**The strain along [111] under uniaxial stress at which BAs (zinc blende) reaches a target minimum direct gap**

The question here is which strain along [111] under uniaxial stress sets the minimum direct gap of BAs (zinc blende) to 3.4 eV, within 0.1 eV, and we answer it with G0W0@PBE calculations in VASP. Before these calculations, the crystal structures are relaxed with PBEsol. The available settings are 0, +1.2, +2.4 and +3.6 %, and no others.

At 0 %, the first run yields 4.1 eV. A first result above the target at the outermost setting leaves only one direction open. The search therefore turns to +1.2 % and finds 3.9 eV. A linear estimate from the last two runs places the target near +4.2 %. We run at +3.6 %, the closest setting available, and obtain 3.4 eV. With this value inside the tolerance, no further run is needed.